At what share of Sn replaced by Si does the band gap of MgSnN2 (R3m) come to 2.09 eV, within a tolerance of 0.10 eV? This is settled by calculations at the HSE06 level in the unnamed plane-wave code. The geometries used here are those obtained from an earlier relaxation with PBE. Calculations are, however, available only at 0, 25, 50, 75 and 100 %, so the answer must be drawn from these settings alone.

At 0 %, the calculation yields 0.62 eV. 50 % is taken next, because the first run, made at the outermost setting, returned a value that was too low and so left only one direction open. The value at 50 % is 1.39 eV. Taking the last two results to lie on a straight line gives an estimate of about 95 %, and the run is made at the nearest available setting, 100 %. It gives 2.72 eV. Drawing a straight line through the two most recent results, one expects the target at roughly 76 %. At 75 %, the nearest available setting, the value is 2.04 eV. With the target met to within the tolerance, nothing further is required.